Search among crystals that contain nickel for a target density of states near the Fermi level

Target: a density of states near the Fermi level of 0.259 states/eV per atom, within 0.050 states/eV per atom. Candidates: 11 crystals that contain nickel. Each is calculated in turn with RPBE in Quantum ESPRESSO 7.5. Before these calculations, all structures had been relaxed with PBEsol. The table lists the mean atomic mass of all candidates, known beforehand.

| candidate | structure | mean atomic mass (u) |
|---|---|---|
| NiCuRu | P3m1 | 74.4 |
| GaNiCu | P3m1 | 64.0 |
| Ni2PdPt | Pmmm | 104.7 |
| NiCu2Ir | P4mm | 94.5 |
| Ni6Sn2B | P-62m | 66.7 |
| Ni6Si2C | P-62m | 46.7 |
| Co4NiRu5 | P4/mmm | 80.0 |
| Fe5Co4Ni | P4/mmm | 57.4 |
| NiCuSe2S2 | P2/m | 57.4 |
| CoNiPtSi6 | P3m1 | 53.5 |
| CoNiCu2 | P4mm | 61.2 |

The choice follows a trend seen in earlier results for crystals that contain nickel. There, a higher mean atomic mass mostly means a higher density of states near the Fermi level.

1. The first candidate is Fe5Co4Ni. Its density of states near the Fermi level is 0.856 states/eV per atom.
2. Above the target. A lower mean atomic mass is needed, so Ni6Si2C comes next, with 46.7 u. Its result is 0.290 states/eV per atom.

This is the crystal searched for. The search ends.